## Search for the strain along [001] under uniaxial stress that gives TiSi (Cmmm) a target Fermi velocity

For TiSi (Cmmm), the strain along [001] under uniaxial stress is varied until the Fermi velocity equals 4.467 ×10⁵ m/s within 0.010 ×10⁵ m/s. All runs use PBE in CP2K 2026.2. Calculations are possible at -3.6, -2.4, -1.2 and 0 % and at no other setting.

The first run is made at 0 %. Result: 4.540 ×10⁵ m/s. An extreme setting was used first and produced a result above the target. Only one side of the range is left to search. -2.4 % gave 4.367 ×10⁵ m/s. A straight line through the last two runs reaches the target at about -1.0 %. The nearest available setting, -1.2 %, gives 4.471 ×10⁵ m/s. With this, the target of 4.467 ×10⁵ m/s is matched within the tolerance. The search ends here.